**Finding the thickness of a film with (100) faces that gives SiO2 (rutile) a wanted mean nearest-neighbour distance**

This entry determines, by non-SCC DFTB calculations in DFTB+, the thickness of a film with (100) faces at which SiO2 (rutile) attains a mean nearest-neighbour distance of 1.7127 Å within 0.0020 Å. Only the settings 4.2, 6.3, 8.4 and 10.5 Å are open to calculation.

I start at 6.3 Å and obtain 1.7020 Å. This lies too low, but from one point I cannot tell which way the setting should move. A second run at 8.4 Å gives 1.7139 Å. This meets the target of 1.7127 Å within the tolerance, so no further run is needed.